Using PBE+U in VASP 6.6.1, we went through 15 crystals of space group R3 one candidate at a time, looking for one with a formation energy of -1.83 eV/atom, within 0.06 eV/atom. The mean atomic mass is already known for every candidate and is listed below.

| candidate | mean atomic mass (u) |
|---|---|
| Eu10AlGa3Ru6 | 118.11 |
| SrCrI6O18 | 45.73 |
| AlCo3B6O15 | 20.35 |
| Mn2CoMoO6 | 36.08 |
| NiP3O9 | 22.74 |
| MnCr2SbO6 | 37.67 |
| CrFeBi2O6 | 62.18 |
| CoNi2SbO6 | 39.41 |
| V2FeCuO6 | 31.73 |
| Cr2FeBiO6 | 46.48 |
| Ni3TeO6 | 39.97 |
| Mn2FeWO6 | 44.56 |
| Ti2CrNiO6 | 30.24 |
| VCr3O6 | 30.29 |
| Ti2MnNiO6 | 30.54 |

Earlier work on crystals of space group R3 shows that their mean atomic mass and formation energy mostly rise together: a higher mean atomic mass tends to mean a higher formation energy. This informs our choice.

For Mn2FeWO6, the first candidate, we obtain -2.02 eV/atom. The result falls short of the target, which points to a higher mean atomic mass. We therefore take Cr2FeBiO6 (46.48 u) and obtain -1.96 eV/atom. Being below the target, this calls for a candidate with a higher mean atomic mass. CrFeBi2O6, at 62.18 u, gives -1.83 eV/atom. This meets the target of -1.83 eV/atom within the tolerance, so the search ends with this crystal.